The task is to pick, from 12 films that contain phosphorus, a crystal whose ionisation energy is 5.56 eV, give or take 0.04 eV. Each candidate is calculated in turn with PBEsol, using VASP.

Earlier calculations give us the mean nearest-neighbour distance of every candidate. These values are collected in the following table.

```
candidate          crystal structure                    film  mean nearest-neighbour distance (Å)
AlPO4(100)                       I-4                  10.1 Å                                 1.58
B10As2P3N5(11-20)                  –  7 Å, As at the surface                                 1.64
Ga3AsP2(110)                  Cmc2_1                   7.6 Å                                 2.33
Al2GaAs2P(100)                  Imm2                   4.0 Å                                 2.35
Ga2AsP(11-20)                   P3m1                   7.8 Å                                 2.35
Ga3As2P(10-10)                P6_3mc                  10.2 Å                                 2.38
AlGa2As2P(010)                    Cm                   7.9 Å                                 2.37
Al4GaP5(11-20)                   R3m                   3.9 Å                                 2.29
Al3AsPN(11-20)                  P3m1                   3.7 Å                                 2.09
SrCaPBr(110)                       –  9 Å, Ca at the surface                                 2.92
In4SbAsP2(010)                    Cm                  10.7 Å                                 2.58
GaInSbP(11-20)                   R3m                   6.4 Å                                 2.46
```

Let us use what is already known about films that contain phosphorus. For these crystals, earlier results show that a larger mean nearest-neighbour distance mostly comes with a lower ionisation energy, and this helps us decide which candidate to try.

Our first choice is AlPO4(100), and the calculation gives 8.39 eV. To bring the value down, a crystal with a larger mean nearest-neighbour distance is needed. In4SbAsP2(010), with a mean nearest-neighbour distance of 2.58 Å, gives 4.89 eV. From a straight line through the two most recent results, we aim for a mean nearest-neighbour distance of about 2.39 Å. The nearest candidate left is Ga3As2P(10-10), at 2.38 Å, and the calculation gives 4.93 eV. Since the value is too low, a crystal with a smaller mean nearest-neighbour distance is chosen next. This is Al3AsPN(11-20), with 2.09 Å, and it gives 5.58 eV. That is within the tolerance, which means we have found the crystal we wanted.